### Finding the biaxial strain in the (0001) plane that gives GaInTe2 (P-6m2) a chosen volume per atom

For GaInTe2 (P-6m2), we look for the biaxial strain in the (0001) plane that gives a volume per atom of 32.702 Å³, to within 0.050 Å³. Each run is a PBEsol+D3 calculation in SIESTA. We can carry out runs at -0.8, 0, +0.8 and +1.6 % and at no other settings.

Starting at 0 %, we find 32.022 Å³. So far the value is too low. Physics gives a clear hint here: stretching a crystal usually gives it more volume. Following that hint, we move to +0.8 % and obtain 32.373 Å³. A linear estimate from the last two runs puts the target near +1.55 %. The nearest setting we can use is +1.6 %, and it gives 32.675 Å³. That is close enough to the target of 32.702 Å³, so we stop.